For In4Cu (C2/m), the pressure is sought at which the density equals 8.20 g/cm³, within 0.04 g/cm³. Calculations with PBEsol, carried out in VASP, provide the answer. It should be understood that results can be obtained solely at 0, 1.5, 3 and 6 GPa.

The initial run is made at 0 GPa. It gives 7.76 g/cm³. The next run uses 1.5 GPa and gives 7.98 g/cm³. This setting was chosen because the value so far was too low, and pressure raises the density. On a linear estimate from the preceding two runs, the target should be met near 3.0 GPa. The next run is at 3 GPa, the nearest setting available, and gives 8.18 g/cm³. The result is thus close enough to the target, and the search is complete after three runs.